Finding the pressure at which Si7Ge8C (Cm) reaches a wanted lattice parameter b

This search targets a lattice parameter b of 3.7304 Å (within 0.0040 Å) for Si7Ge8C (Cm), varying the pressure. All runs use LDA in VASP. Runs can be performed at 0, 2, 4 and 6 GPa, but not at any intermediate setting.

At 0 GPa, the first result is 3.8039 Å.

Because pressure usually shortens the lattice parameters, a value that is too high points toward 2 GPa. That run gives 3.7770 Å.

The last two runs suggest, on a straight line, a setting of about 5.5 GPa. We use 6 GPa and get 3.7298 Å.

This lies within the tolerance, which completes the search.